**Share of O replaced by N and the maximum gap near the Fermi level of ZnSiO3 (Imm2)**

The task is to find the share of O replaced by N that brings the maximum gap near the Fermi level of ZnSiO3 (Imm2) to 1.630 eV. A deviation of up to 0.010 eV is accepted. We use r2SCAN in the unnamed code. We can compute results at 0, 5.56, 8.33 and 16.67 %, and at no other setting.

We start at 16.67 %. The result is 1.593 eV. The search started from an extreme setting. That run gave a value that was too low. All remaining settings therefore lie on one side. The next choice was 8.33 %, which gave 1.627 eV. This meets the target of 1.630 eV within the tolerance. The search ends after two runs.